### The density of AlCoNi (half-Heusler) as a function of biaxial strain in the (001) plane: locating the target

The question for AlCoNi (half-Heusler) is at which biaxial strain in the (001) plane its density reaches 5.87 g/cm³, within 0.01 g/cm³. We are answering it with PET-OMat-S calculations in UPET. We can carry out the calculations at -2.25, -1.5, -0.75 and 0 %, and at no other settings.

We started at -1.5 % and got 5.93 g/cm³. Our current value is too high, and stretching a crystal usually lowers its density. That tells us which side to search, so the next setting was 0 %, giving 5.87 g/cm³. This is close enough to the target of 5.87 g/cm³, and we stop after two runs.